At which share of Se replaced by S does the lattice parameter a of ZrHfTe2Se2 (single layer) come to 3.841 Å, within 0.005 Å? The question is addressed by calculations with r2SCAN, carried out in the unnamed code. Calculations are available only at 0, 25, 50, 75 and 100 %, so the question can be answered only for these settings.

Starting at 0 %, the calculation returns 3.912 Å.

Because the opening run at the extreme end of the range already produced a value above the target, the search could move in one direction only. At 50 % the result was 3.853 Å.

The last step moved in the right direction but not far enough. A run further on, at 100 %, gives 3.820 Å.

The last two runs, joined by a straight line, point to roughly 68 %. Since 75 % is the nearest setting available, it is calculated next and gives 3.840 Å.

This lies within the tolerance, and the search ends.